To find which of 12 crystals that contain indium reaches a band gap of 2.665 eV, to within 0.070 eV, the candidates go through HSE06@PBE calculations in GPAW one at a time. All geometries had first been relaxed with PBEsol, a different method from the one used here. What is known in advance is the mean atomic mass of each candidate, given in the following table.

| candidate | structure | mean atomic mass (u) |
|---|---|---|
| AlGa6InN8 | P-42m | 42 |
| ZnIn2Se4 | I-42m | 87 |
| Al2In3P5 | Cm | 55 |
| MgZn2GaInO6 | Pm | 40 |
| Al2Ga9InN12 | Cm | 40 |
| Al5InSb6 | P31m | 82 |
| In4GeO8 | C2/m | 51 |
| AlGa2InAs4 | I-42m | 73 |
| AlGa2In2As5 | I-4m2 | 77 |
| CsInS3 | P2_1/c | 69 |
| Al4GaInP6 | C222 | 40 |
| Ga5InP6 | R3 | 54 |

Among crystals that contain indium, a higher mean atomic mass has mostly gone with a smaller band gap in earlier results, and the search uses this to pick candidates.

First up is AlGa2In2As5, which gives 0.895 eV. The result lies below the target. We move to a crystal with a lower mean atomic mass, MgZn2GaInO6 (40 u), and get 2.675 eV. This is the crystal the search was looking for, found after two runs.